We seek the strain along [0001] under uniaxial stress at which KNbO3 (R3m) attains an electronic permittivity of 5.27 to within 0.01, determining it through PBE calculations in Quantum ESPRESSO. It should be kept in mind that the available settings are limited to -2, -1, 0, +1 and +2 %.

Starting at 0 %, one obtains 5.13. The first value undershoots, and to learn which way to proceed a run at −1 % is added, which gives 5.20. Drawing a straight line through the last two points suggests roughly −2.0 %, so the run is made at the nearest setting, −2 %, which yields 5.27. This value is within the tolerance of the target, so no further runs were needed, and the search was complete after three runs.

The runs described above are collected in the following table in the order in which they were carried out.

\begin{tabular}{lr}
\hline
strain (\%) & electronic relative permittivity \\
\hline
0 & 5.13 \\
-1 & 5.20 \\
-2 & 5.27 \\
\hline
\end{tabular}